For InCuAg2 (P3m1), the change in volume per atom depends on the pressure. Runs with PBEsol in VASP find the pressure that gives -10.85 %, within 0.40 %. The available settings are 4, 8, 12 and 16 GPa. No other setting can be run.

Run 1 is at 4 GPa. It gives -3.58 %.

The first run used a setting at one end of the range. Its value was too high. Only settings on one side remain. The next run uses 12 GPa. It gives -8.92 %.

The last two runs define a straight line. It meets the target near 14.9 GPa. The closest setting is 16 GPa, which gives -11.00 %.

The result is close enough to the target. No further run is needed.